This memo sets out a search for the biaxial strain in the (001) plane giving CoF2 (P4_2/mnm) a minimum direct gap of 3.855 eV within 0.006 eV, using PBE+U calculations in VASP 6.6.1. Structural relaxation was carried out separately, with r2SCAN, prior to these calculations. Runs are limited to -3.6, -2.4, -1.2 and 0 %, and no intermediate settings are available.

At 0 % the result is 3.922 eV. Because the first setting was at the edge of the range and its value was too high, the remaining settings all lie in one direction. −2.4 % follows and returns 3.852 eV. That lies within tolerance, and no further runs are needed. Interpolated between runs, the setting for exactly 3.855 eV is approximately −2.30 %.